### What biaxial strain in the (0001) plane brings the in-plane stress of LiNiO2 (R-3m) to a target value

At what biaxial strain in the (0001) plane does LiNiO2 (R-3m) get an in-plane stress of 2.40 GPa, within 0.50 GPa? Calculations with PET-OMat-S in UPET answer that. Settings other than -1.6, -0.8, +0.8 and +1.6 % could not be run, so only those values are covered.

I began at −1.6 % and got −4.90 GPa. So far the result is too low, and more stretching needs more tensile stress. That points to −0.8 %, and running it gave −2.40 GPa.

Linearly, the last two runs point to about +0.74 %. I used +0.8 %, the nearest setting, and got 2.24 GPa. That matches 2.40 GPa within tolerance, so the search is done.

All runs in one place, in the order they were done:

| strain (%) | in-plane stress (GPa) |
|---|---|
| −1.6 | −4.90 |
| −0.8 | −2.40 |
| 0.8 | 2.24 |